Calculations with rSCAN, performed in VASP 6.6.1, were used to establish at which strain along [001] under uniaxial stress the Fermi velocity of Pt2Si (I4/mmm) came to 11.385 ×10⁵ m/s within a tolerance of 0.020 ×10⁵ m/s. The calculations used structures that had previously been relaxed with PBE. Runs were possible only at the following settings: 0, +0.5, +1 and +1.5 %.

The search began at 0 %, where the result was 11.082 ×10⁵ m/s. Since the first run already lay at an end of the range and fell below the target, the remaining choices lay on a single side. The search moved to +0.5 %, where the result was 11.257 ×10⁵ m/s.

A linear estimate put the target at approximately +0.87 %. The closest setting that could be used was +1 %, where the result was 11.388 ×10⁵ m/s. This value satisfied the tolerance set for the target, and the search finished after three runs in total.